Tuning the mean nearest-neighbour distance of Te2SO9 (Cmmm) through the pressure

To see where the mean nearest-neighbour distance of Te2SO9 (Cmmm) comes to 1.77 Å within 0.01 Å, I varied the pressure and calculated each case with SevenNet-0 in SevenNet. Of all the settings, only 0, 4, 8 and 16 GPa are open to me for runs.

My first run, at 16 GPa, gave 1.75 Å. The last result was too low, and since pressure usually brings the atoms closer together, 8 GPa was the sensible next setting. That run gave 1.77 Å. Close enough to the target, so I stopped here.